**Finding the share of Al replaced by In that gives Al3BSb2As2 (Amm2) a target mean nearest-neighbour distance**

We determine the share of Al replaced by In at which the mean nearest-neighbour distance of Al3BSb2As2 (Amm2) reaches 2.460 Å within 0.004 Å, using PBEsol calculations in VASP. The accessible settings are limited to 0, 33.3, 66.7 and 100 %.

At 66.7 %, the initial calculation yields 2.416 Å. This is too low, and one run does not indicate the direction, so a second run at 33.3 % follows. It gives 2.390 Å. Reversing direction, we run at 100 % and obtain 2.457 Å. Agreement with the target of 2.460 Å is within the tolerance, which concludes the search after three runs.